Which of 8 crystals of space group P-6m2 that contain arsenic has a maximum atomic spin moment of 1.06 μB, within 0.02 μB? The maximum atomic spin moment is calculated with PBE+D3(BJ) in VASP 6.6.1, one candidate at a time. From earlier calculations, the candidates have the following volumes per atom.

```
candidate   volume per atom (Å³)
VBiAs2Cl2                 21.057
CrWAs2Cl2                 17.116
VAsSe4                    20.862
VSbAs2I2                  26.794
VSbAs2Br2                 24.357
TiIn2Bi2As                32.863
VSbAs2Cl2                 22.759
NbFeAs2Cl2                17.883
```

In earlier results for crystals of space group P-6m2 that contain arsenic, volumes per atom and maximum atomic spin moments mostly rise together, a larger volume per atom going with a larger maximum atomic spin moment. This guides the choice. The first run, for VAsSe4, gives 0.93 μB. The result is too low. VSbAs2Br2, with the larger volume per atom of 24.357 Å³, follows and gives 0.81 μB. Against the rule of thumb, VSbAs2Br2 lands further from the target. Volume per atom alone does not decide, and the search goes on. To raise the result, we choose a crystal with a larger volume per atom, VSbAs2I2 at 26.794 Å³, which gives 0.99 μB. Too low, hence TiIn2Bi2As, with volume per atom 32.863 Å³, which is larger. It gives 1.05 μB. This crystal is therefore the answer, found after four runs.